Finding a specified density among crystals that contain boron

Among 11 crystals that contain boron, we seek one whose density equals 5.581 g/cm³ within 0.200 g/cm³. The density is computed with PET-MAD-S 1.6 in UPET, for a single candidate per run.

We already know the mean atomic mass of all candidates, as listed here.

| candidate | structure | mean atomic mass (u) |
|---|---|---|
| VB | rock salt | 30.9 |
| AlGaBN3 | P3m1 | 24.9 |
| Hf4BN3 | Pm-3m | 95.8 |
| Ga2BN3 | R3 | 32.0 |
| ScB12 | Fm-3m | 13.4 |
| InBAs2 | R3m | 68.9 |
| YNi2B2C | I4/mmm | 40.0 |
| YGa2B3N6 | P3m1 | 28.7 |
| Ga2BSb2As | I-4m2 | 78.1 |
| Cr3B4 | Immm | 28.5 |
| AlBP2 | P-4m2 | 24.9 |

Earlier results for crystals that contain boron show that those with a higher mean atomic mass mostly have a higher density. This guides the choice of the next candidate.

The first calculation, for AlBP2, gives 2.625 g/cm³. That is too low, so a crystal with a higher mean atomic mass is next: YNi2B2C, with a mean atomic mass of 40.0 u. It gives 6.139 g/cm³. The last two results, on a straight line, point to a mean atomic mass of roughly 37.6 u. Among those left, Ga2BN3 is closest (32.0 u). Result: 5.693 g/cm³. This value matches the target of 5.581 g/cm³, so the crystal is the one sought, and we stop here.